Searching crystals that contain indium for a given band gap

One at a time, 12 crystals that contain indium are calculated with PBE+D3(BJ) in ABINIT 10.8.3 until one has a band gap of 2.329 eV, within 0.060 eV. The structures used here were relaxed in advance at the PBE level.

Each candidate's mean atomic mass is known beforehand. The values are as follows.

```
candidate   structure  mean atomic mass (u)
Al4GaInN6          Cm                    31
Al5InN6            Cm                    28
In2AsP            R3m                    84
Al3Ga2InP6       P31m                    43
Al3Ga2InN6         Cm                    35
AlInP2           P3m1                    51
Sr2In2O5         Ima2                    54
InAlN2           P3m1                    42
Al3GaIn2P6       P31m                    47
Al2GaIn3N6       P31m                    46
In2Pb2O5         Ima2                    80
Ga5InN6            Cm                    46
```

Earlier results suggest a rule for crystals that contain indium. Those with a higher mean atomic mass mostly show a smaller band gap, and the next candidate is picked accordingly.

The first candidate is Ga5InN6, with a band gap of 1.135 eV. Too low. The next candidate should have a lower mean atomic mass, so Al5InN6 (28 u) is tried. It gives 2.553 eV. A straight line through the two latest results meets the target at a mean atomic mass of about 31 u. Al4GaInN6 (31 u) is the nearest still untried, and it gives 2.344 eV. Al4GaInN6 gives 2.344 eV, close enough to 2.329 eV, after three runs in all.